Our goal is a crystal with a phonon-limited resistivity at 300 K of 21.92 μΩ cm, within 1.00 μΩ cm, among 10 crystals that contain hafnium. With PBEsol in the unnamed code, we calculate one candidate at a time until we find one.

The following table shows the Drude plasma energy for each candidate, as obtained in earlier calculations.

```
candidate,structure,Drude plasma energy (eV)
Hf3C2N,I4/mmm,5.7
HfRh3,Cu3Au type,6.1
Hf2TaC2N,P-3m1,5.9
HfV2C3,P-3m1,3.8
HfNb2C3,P-3m1,5.4
HfB2,P6/mmm,4.7
HfVMoC2,R3m,3.8
ZrHfCO,P3m1,3.2
ScHf5,P-62m,3.3
HfTi2N,Cmmm,3.6
```

Among crystals that contain hafnium, earlier results show that the phonon-limited resistivity at 300 K is mostly lower when the Drude plasma energy is higher, which gives us a sensible order in which to test the candidates. The first candidate is HfV2C3, and the calculation gives 62.78 μΩ cm. The result lies above the target. Following the rule of thumb, we pick a crystal whose Drude plasma energy is higher, namely Hf2TaC2N (5.9 eV), and obtain 16.98 μΩ cm. A straight line through the last two results puts the target at a Drude plasma energy of about 5.7 eV. Of the candidates left, Hf3C2N is closest, at 5.7 eV. It gives 12.19 μΩ cm. The result for Hf3C2N moved away from the target, against the rule of thumb, so the Drude plasma energy is not all that counts. We continue the search. Since we are below the target, the next candidate should have a lower Drude plasma energy. We choose HfNb2C3, whose Drude plasma energy is 5.4 eV, and get 21.71 μΩ cm. The search among the crystals is complete, since this one meets the target of 21.92 μΩ cm.